This workflow searches for the share of P replaced by As that brings the band gap of AlP (R-3m) to 0.565 eV (tolerance 0.050 eV). Each run is a PBE calculation in GPAW. Calculations can be carried out only at 0, 25, 50, 75 and 100 %, so any answer is restricted to these settings.

The search begins with a run at 100 %. The result is 0.193 eV. With the first run at the limit of the range giving too low a value, the remaining settings all lie on one side of it. Of these, 75 % is taken next. The result is 0.281 eV. Since the value has moved towards the target but not reached it, 25 % is tried next, with a result of 0.477 eV. Drawing a straight line through the two most recent points suggests about 3 %. The closest setting that can be used is 0 %, yielding 0.724 eV. The workflow reports no suitable setting. The target, 0.565 eV, falls between the results of the adjacent settings 0 % and 25 %, and neither is within the tolerance. 25 % is the closer, giving 0.477 eV. A linear estimate puts the crossing at about 16 %.

A complete list of the runs, in chronological order, is given below.

<table>
<tr><th>share replaced (%)</th><th>band gap (eV)</th></tr>
<tr><td>100</td><td>0.193</td></tr>
<tr><td>75</td><td>0.281</td></tr>
<tr><td>25</td><td>0.477</td></tr>
<tr><td>0</td><td>0.724</td></tr>
</table>